The aim is a bulk modulus of 106.98 GPa for Y3InN4 (Pm-3m), within 1.00 GPa, and the setting to vary is the share of N replaced by P. Each run is a SevenNet-0 calculation in SevenNet. For this question I work with the settings 25, 50, 75 and 100 % only, because those are the ones at which a run can be done.

To start, I take 25 % and get 113.53 GPa.

My first run used a setting at one end of the range, and the value came out too high. That leaves settings on one side only, so I try 50 % next, which gives 107.11 GPa.

This is near enough to 106.98 GPa, and the search is finished.